Question: at which pressure does the basal-plane Drude plasma energy of NiAs (NiAs type) reach 6.47 eV, within 0.02 eV? We answer it with calculations using PBEsol in VASP 6.6.1. The available settings are 0, 5, 10 and 15 GPa. There are no runs at any other setting.

First run, at 10 GPa: 6.80 eV. 0 GPa next, since the result is too high and a single run shows no direction. It gives 6.48 eV. Inside the tolerance. The search finishes after two runs.